The target is an ionisation energy of 7.760 eV with a tolerance of 0.060 eV, among 10 films with (100) faces. Calculations use LDA in VASP, one candidate at a time. The crystal structures had been relaxed with r2SCAN before these calculations. The table lists the band gap of each candidate, taken from earlier calculations.

```
candidate      crystal structure              film  band gap (eV)
Cd2TeSe(100)              Pmn2_1             8.9 Å            1.3
Ga3As2P(100)               I-4m2             4.0 Å            1.5
SiGe(100)                   Iba2  10.2 Å, H-capped            0.2
YOF(100)                  P4/nmm             9.5 Å            3.7
Ag2S3(100)                  Fdd2            15.0 Å            0.8
CaSO4(100)                  Cmcm            10.5 Å            5.6
Si3Sn(100)                  P2/m  17.1 Å, H-capped            0.3
Cd5Te4Se(100)              I-4m2             9.1 Å            1.2
Zn3Se2S(100)              Cmc2_1            17.6 Å            1.7
AlInAs2(100)              Pmn2_1             4.2 Å            1.6
```

In earlier results on films with (100) faces, the ionisation energy was mostly higher for those with a larger band gap. This trend guides the choice. The first calculation, for YOF(100), gives an ionisation energy of 5.221 eV. The result lies below the target. A crystal with a larger band gap comes next, CaSO4(100) (5.6 eV), and gives 7.729 eV. This crystal is the one that was looked for, so the search ends after two runs.